### Screening crystals of space group I4_1md for a given maximum zone-centre phonon frequency without LO shift

This section describes how I searched 9 crystals of space group I4_1md for a maximum zone-centre phonon frequency without LO shift of 263.3 cm⁻¹ (within 5.0 cm⁻¹), computing the maximum zone-centre phonon frequency without LO shift for each candidate in turn with PET-MAD-S 1.6 in UPET.

I used the already known mean atomic masses of the candidates, collected in the following table.

| candidate | mean atomic mass (u) |
|---|---|
| CaCuAs | 60 |
| TaAs | 128 |
| LuCuSeS | 87 |
| NbBi | 151 |
| B2TeS2 | 43 |
| WAs | 129 |
| LaAlPb | 124 |
| Bi2TeS2 | 122 |
| NbP | 62 |

For crystals of space group I4_1md, earlier calculations show that the maximum zone-centre phonon frequency without LO shift mostly falls as the mean atomic mass rises: a higher mean atomic mass usually comes with a lower maximum zone-centre phonon frequency without LO shift. This guided my choice. The first candidate is Bi2TeS2, whose maximum zone-centre phonon frequency without LO shift comes out as 312.5 cm⁻¹. The value is above the target. Moving to a higher mean atomic mass, I calculated WAs, whose mean atomic mass is 129 u, and found 278.7 cm⁻¹. Since the result exceeds the target, the next candidate has a higher mean atomic mass. I took NbBi (151 u) and obtained 224.3 cm⁻¹. I stopped the search at this point. The results and the search rule put the wanted mean atomic mass between 129 u and 151 u, but no untried candidate lies in this interval. Of the crystals I computed, WAs came closest, at 278.7 cm⁻¹.